Among 8 crystals of space group P-6m2 that contain carbon, the aim was to find one with an elastic constant C12 of 90.52 GPa within 2.00 GPa. The elastic constant C12 was calculated for one candidate at a time with PET-OMat-S in UPET.

Earlier calculations had given the volume per atom of every candidate. These values are collected in the following table.

```
candidate	volume per atom (Å³)
Cd3Ge3B2C2	16.0
Na6SeC	23.3
Ti4ZnGaC2	13.9
Hf2W2CN3	11.2
ScVAlC	14.4
ZrTiInC	16.9
ScAl3C3	13.6
ScGa3C3	14.3
```

Earlier results for crystals of space group P-6m2 that contain carbon had shown a tendency for those with a larger volume per atom to have a lower elastic constant C12, and the search made use of this.

The first candidate was ScVAlC, for which the elastic constant C12 came out as 67.05 GPa.

Since the value fell short of the target, the next candidate had a smaller volume per atom. This was Hf2W2CN3 (11.2 Å³), which gave 138.81 GPa.

From the last two results, a straight line indicated a volume per atom of about 13.4 Å³. Of the crystals not yet calculated, ScAl3C3 (13.6 Å³) was closest and gave 127.05 GPa.

The result was too high, so a crystal with a larger volume per atom was chosen next: ScGa3C3, with a volume per atom of 14.3 Å³. It gave 102.87 GPa.

No further candidate was calculated. Taken together, the results and the search rule indicated volume per atom between 14.3 Å³ and 14.4 Å³ for the wanted crystal, yet no untried candidate had a value there. Of all the results, that of ScGa3C3 came closest, with 102.87 GPa.